# Finding the biaxial strain in the (0001) plane that gives SiGe3 (P3m1) a set mean nearest-neighbour distance

The question is which biaxial strain in the (0001) plane brings the mean nearest-neighbour distance of SiGe3 (P3m1) to 2.389 Å, within 0.001 Å. Each run uses Tersoff in LAMMPS 22 Jul 2025. Runs can be made at -2.25, -1.5, -0.75 and 0 % and at no other settings.

The search starts at 0 % and gets 2.417 Å. It is known that stretching a crystal usually moves its atoms apart. With the current value too high, the next setting is -0.75 %, giving 2.407 Å. The last two runs, joined by a straight line, point to about -2.10 %. -2.25 % is the closest available and gives 2.389 Å. That is close enough to 2.389 Å, within tolerance, so no further run is made.